### A search for substitution energy among copper-doped crystals

The aim is to find, among 9 copper-doped crystals, one with a substitution energy of 1.941 eV, give or take 0.200 eV. Candidates are calculated one by one with r2SCAN in the unnamed plane-wave code.

The table below shows each candidate's distance to the site's neighbours, as found in earlier calculations.

| candidate | crystal structure | defect | mean distance to neighbours (Å) |
|---|---|---|---|
| LaGa2PtIr | Cmme | Cu-doped, cell of 30 atoms | 2.47 |
| Zn2CdHgS4 | P3m1 | Cu-doped, cell of 32 atoms | 2.33 |
| V3Pt | Pm-3n | Cu-doped, cell of 32 atoms | 2.63 |
| NbRu3 | P4/mmm | Cu-doped, −1.6% biaxial strain in the (001) plane, cell of 32 atoms | 2.71 |
| InAg3 | Cu3Au type | Cu-doped, cell of 32 atoms | 2.91 |
| Al3Ni2 | P-3m1 | Cu-doped, cell of 45 atoms | 2.56 |
| Ge3N4 | P6_3/m | Cu-doped, cell of 42 atoms | 1.88 |
| TiO2 | I4_1/amd | Cu-doped, cell of 54 atoms | 1.92 |
| Mg3Zn2CdO6 | P31m | Cu-doped, cell of 36 atoms | 1.97 |

The choice is guided by a trend seen earlier for copper-doped crystals: those with a larger distance to the site's neighbours tend to have a lower substitution energy.

We start with Cu-doped Al3Ni2. Its substitution energy comes out at 0.785 eV. Since the value falls short, we turn to Cu-doped LaGa2PtIr, with a smaller distance to the site's neighbours of 2.47 Å. The result is 1.699 eV. The last two results, taken on a straight line, suggest a distance to the site's neighbours of roughly 2.45 Å. Nearest to that among the rest is Cu-doped Zn2CdHgS4 (2.33 Å), giving 1.873 eV. This crystal fits the target, and the search ends here.